For Ge2SnN4 (Imma), we looked for the biaxial strain in the (001) plane at which the band gap was 0.58 eV, give or take 0.02 eV. We ran PBE in VASP 6.6.1 at one setting after another. We restricted ourselves to -0.75, 0, +0.75 and +1.5 %, because no calculations could be carried out at any other setting.

We began with a run at 0 %, which gave 0.48 eV. The result was too low. With only one point we could not know which way to go, so a second run at +0.75 % followed. It gave 0.37 eV.

A linear estimate from the last two runs put the target near -0.68 %. We used -0.75 %, the closest setting we could take, and obtained 0.59 eV. That result fell within the tolerance of the target, and we ended the search after three runs.